Using PBE in VASP, we will calculate the band gap of 13 crystals of space group I-4 one by one until we find one at 1.39 eV, allowing a deviation of 0.20 eV. Here is the formation energy of every candidate, taken from earlier calculations:

```
candidate   formation energy (eV/atom)
ZrHfTiGeO8                     −2.9273
GeSnO4                         −1.4747
ZnSi2GeN4                      −0.4178
LiYZrHfO6                      −3.1641
ZnHgSiSe4                      −0.4386
SnSiO4                         −2.0532
Sc2CdO4                        −2.6098
ZnCdBi4S8                      −0.3931
VAlSn2O8                       −1.9674
Pd16SbPI2                      −0.1132
ScTaSi2O8                      −2.8704
TiSnSe4                        −0.5802
AlPO4                          −2.6736
```

What do earlier results for crystals of space group I-4 tell us? Mostly, a higher formation energy goes together with a smaller band gap, and we will let this guide the choice.

To start, we calculate ScTaSi2O8 and obtain 3.50 eV. The value lies above the target. A crystal with a higher formation energy is therefore next: VAlSn2O8, whose formation energy is −1.9674 eV/atom. It gives 1.47 eV. This is the crystal we were looking for, so the search is finished.